### The ionisation energy of Ga3As2P (I-4m2) as a function of thickness of a film with (100) faces: work so far

The question for Ga3As2P (I-4m2) is at which thickness of a film with (100) faces its ionisation energy reaches 5.30 eV, within 0.01 eV. We answer it with r2SCAN calculations in VASP 6.6.1. We can run the calculation at 4, 6, 8 and 10 Å, but not at settings between these values.

A first run at 4 Å yields 5.48 eV. The first run already used the setting at the end of the range, and its value came out too high. Only settings on one side remain, so the next run used 8 Å, which gave 5.30 eV. That meets the target of 5.30 eV within the tolerance, which ends the search after two runs.